## Finding the biaxial strain in the (110) plane at which Ge3Pb (P-4m2) reaches a chosen volume per atom

The task in this exercise is to find the biaxial strain in the (110) plane that brings the volume per atom of Ge3Pb (P-4m2) to 27.144 Å³, to within 0.030 Å³, using WC as implemented in GPAW 26.7.0. Calculations are available only at the following settings: -1, -0.5, 0, +0.5 and +1 %.

A first calculation at -1 % returns 26.739 Å³. Recall that stretching a crystal usually gives it more volume. The value so far being too low, the next run takes 0 %, and the result is 27.017 Å³. From a linear estimate based on the last two results, the target lies near +0.46 %. At +0.5 %, the closest setting, the result is 27.146 Å³. That value lies close enough to the target of 27.144 Å³, and the search stops after three runs.